You wanted to know what strain along [001] under uniaxial stress brings the minimum direct gap of NaBr (rock salt) to 5.045 eV, give or take 0.005 eV. I ran r2SCAN calculations in VASP to find out. I should mention that I'm limited to -2, -1, 0, +1 and +2 %, and runs at any other setting aren't possible.

The first run, at +1 %, gave 5.000 eV. Since the result is below the target and one run says nothing about the direction, I ran a second calculation at 0 %, which came to 5.028 eV.

Drawing a straight line through the last two results gives about -0.6 % for the target. The closest setting I could use was -1 %, and there the result was 5.047 eV. That falls within the tolerance, so no further runs were needed.